Among 11 crystals that contain selenium, we want one whose minimum direct gap is 1.312 eV, within 0.040 eV. The minimum direct gap is calculated for each candidate in turn, with PBE+D4 in VASP.

We already have the formation energy of every candidate from earlier calculations. The table sums it up.

| candidate | formation energy (eV/atom) |
|---|---|
| GaInSe2 (R3m) | -0.481 |
| Al2SeS (P-6m2) | -0.782 |
| Ga3InTe2Se2 (P3m1) | -0.376 |
| CdSe (zinc blende) | -0.551 |
| Ga3InSe2S2 (P3m1) | -0.583 |
| ZnSe (zinc blende) | -0.675 |
| Ga3InSe4 (P3m1) | -0.507 |
| GaInSe3 (R3m) | -0.510 |
| ZnCdSe2 (P-4m2) | -0.601 |
| Hg3SeS2 (C2) | -0.192 |
| Zn3SeS2 (C222) | -0.670 |

Earlier work on crystals that contain selenium gives a useful rule of thumb: higher formation energy, mostly smaller minimum direct gap. That is what steers the next pick.

For the first candidate, Zn3SeS2, the minimum direct gap is 1.206 eV. Too low. Next is ZnSe, whose formation energy is lower at -0.675 eV/atom, and it gives 1.300 eV. That matches the target of 1.312 eV, and the search ends with this crystal.